The question was at which biaxial strain in the (0001) plane the volume per atom of AlN (wurtzite) reaches 10.600 Å³, within 0.030 Å³. It was answered by calculations with PBEsol in VASP 6.6.1. Calculations are restricted to the settings -2, -1, 0, +1 and +2 %, and no others can be run.

The search was started at 0 %, where 10.460 Å³ was obtained.

Because the result so far was too low and stretching a crystal usually gives it more volume, +1 % was chosen next. It gave 10.604 Å³.

This lies within the tolerance, and the search was stopped after two runs.